This entry records a search among 11 crystals that contain silicon for one with a density of 8.880 g/cm³, within 0.300 g/cm³. Candidates are calculated one after another with r2SCAN, using GPAW. The mean atomic mass of each candidate is already known and is listed below.

| candidate | structure | mean atomic mass (u) |
|---|---|---|
| Ta5SiB2 | I4/mcm | 119 |
| Sr2Si | antifluorite | 68 |
| ZrHfSiN3 | P3m1 | 57 |
| HfMoSiC | R3m | 79 |
| Pd4Pt2Si3 | Amm2 | 100 |
| TaVSi2 | R-3m | 72 |
| SiGe | I2_12_12_1 | 50 |
| Si2GeSnO8 | Immm | 31 |
| Pt2Ru2Si3Ge | Pm | 94 |
| Si3GeC2 | C222 | 30 |
| SiGe7 | Cmm2 | 67 |

Among crystals that contain silicon, a higher mean atomic mass has mostly gone with a higher density in earlier results. The search uses this to pick the next candidate.

Starting with Sr2Si, the result is 3.037 g/cm³.

As the result is too low, the search moves to a higher mean atomic mass, choosing Ta5SiB2 (119 u). This gives 14.155 g/cm³.

A linear estimate from the last two results points to a mean atomic mass of roughly 95 u. The closest remaining candidate is Pt2Ru2Si3Ge, at 94 u, which gives 10.698 g/cm³.

On a linear estimate, the target corresponds to a mean atomic mass near 81 u. Among the remaining crystals HfMoSiC is closest, at 79 u, and its result is 9.146 g/cm³.

With this result the crystal sought has been found, and the search ends.